Search over share of P replaced by N for GaAlP2 (P-4m2). Goal: volume per atom 11.236 Å³ ± 0.500 Å³. Each run uses PBE in VASP. The available settings are limited to 0, 25, 50, 75 and 100 %.

Starting at 50 %, the calculation gives 15.339 Å³. Above target, direction not yet known. A second run at 0 % yields 20.872 Å³. Moving the other way, to 75 %, gives 13.213 Å³. From a straight line through the two latest results, the target is expected near 94 %. At 100 %, the nearest setting available, the result is 11.196 Å³. This is within tolerance. The search ends.